We look for the biaxial strain in the (001) plane that brings the density of Ba2LaCu3O7 (Pmmm) to 6.806 g/cm³, to within 0.020 g/cm³, calculating with r2SCAN in VASP. The settings available for the runs were -2, -1, 0, +1 and +2 %, and no others.

At 0 %, the first calculation gives 6.638 g/cm³.

The value so far is too low. Since stretching a crystal usually lowers its density, the next setting should lie on the side that corrects this, so we try −2 %, which gives 6.797 g/cm³.

The result is within the tolerance, so the search is complete after two runs in total.